## Biaxial strain in the (001) plane required for a target mean nearest-neighbour distance in MgZnAl4O8 (F-43m)

A target mean nearest-neighbour distance of 1.9228 Å, with a tolerance of 0.0009 Å, is set for MgZnAl4O8 (F-43m). The required biaxial strain in the (001) plane is located by calculations with PET-OMAD-S in UPET. Only the settings 0, +1.2, +2.4 and +3.6 % are available for runs.

The search is started at +2.4 %, where 1.9119 Å is obtained. This is too low, and one run does not show which way to go, so a second run is made at +3.6 %. It gives 1.9062 Å. The last two runs, joined by a straight line, point to about +0.1 %. The nearest setting that can be used is 0 %, where 1.9234 Å is found. The tolerance is met, and the search is concluded after three runs.